## Matching a wanted ionisation energy across films with (001) faces

Sought among 11 films with (001) faces: an ionisation energy of 6.7 eV, within 0.1 eV. Candidates are calculated one at a time with LDA in CP2K. The band gap of the candidates, from earlier calculations:

| candidate | crystal structure | film | band gap (eV) |
|---|---|---|---|
| KClO4(001) | – | 7 Å, O at the surface | 5.425 |
| LaAs2(001) | P2_1/c | 10.2 Å | 0.191 |
| Sn2PbSe3(001) | – | 9 Å, Sn at the surface | 0.296 |
| Zr3Si3S4O8(001) | – | 8 Å, S at the surface | 1.255 |
| KSClO3(001) | – | 7 Å, S at the surface | 2.180 |
| SiGeO4(001) | P2_1/c | 7.0 Å | 3.007 |
| ZrTiO4(001) | P2/c | 7.7 Å | 2.372 |
| SnSO(001) | P2_13 | 8.6 Å | 0.626 |
| CdCl2(001) | Pnnm | 9.7 Å | 2.319 |
| MgF2(001) | rutile | 7.7 Å | 5.816 |
| TiO2(001) | – | 14 Å, O at the surface | 2.425 |

Among films with (001) faces, those with a larger band gap have mostly had a higher ionisation energy in earlier results, which guides the search.

For KClO4(001), the first candidate, ionisation energy is 7.5 eV.

The result is too high, which points to a smaller band gap. The next candidate is therefore SiGeO4(001), with a band gap of 3.007 eV, and it gives 7.4 eV.

Above the target, so a smaller band gap is tried next. KSClO3(001), at 2.180 eV, gives 5.9 eV.

A straight line through the last two results puts the target at a band gap of about 2.621 eV. Nearest among those left is TiO2(001) (2.425 eV), giving 6.7 eV.

Close enough to 6.7 eV, so this is the crystal sought.